This search concerns 11 films with (101) faces, of which one with a work function within 0.040 eV of 4.361 eV is to be found. Each candidate is evaluated separately in VASP 6.6.1 with PBE.

The following values of mean nearest-neighbour distance were taken from earlier calculations on the candidates.

\begin{tabular}{lrrr}
\hline
candidate & crystal structure & film & mean nearest-neighbour distance (Å) \\
\hline
TaSi2(101) & I4/mmm & 9.1 Å & 2.605 \\
LaCo2Ge2(101) & I4/mmm & 11.4 Å & 2.438 \\
CoPt(101) & P4/mmm & 8.7 Å & 2.567 \\
ZnIn2(101) & I4/mcm & 8.7 Å & 2.878 \\
Ta2Si(101) & I4/mcm & 9.8 Å & 2.586 \\
CoNiSi4(101) & P4/mmm & 12.4 Å & 2.305 \\
BaCo2As2(101) & I4/mmm & 3.8 Å & 2.474 \\
CoIrSi4(101) & P4/mmm & 12.8 Å & 2.307 \\
Al2Cu(101) & I4/mcm & 7.6 Å & 2.514 \\
EuCo2Si2(101) & I4/mmm & 10.9 Å & 2.377 \\
Zr2Zn(101) & I4/mmm & 12.6 Å & 2.921 \\
\hline
\end{tabular}

In earlier results for films with (101) faces, the mean nearest-neighbour distance and the work function mostly move in opposite directions: a larger mean nearest-neighbour distance goes with a smaller work function. This trend is used in selecting the next candidate.

The search begins with EuCo2Si2(101), giving 4.579 eV. As the last result is too high, BaCo2As2(101), with a larger mean nearest-neighbour distance (2.474 Å), was calculated next and gave 4.136 eV. A linear estimate from the last two points places the target near a mean nearest-neighbour distance of 2.425 Å. The closest remaining candidate is LaCo2Ge2(101), at 2.438 Å, which yielded 4.387 eV. With this result inside the tolerance, the search among the crystals was concluded after three runs.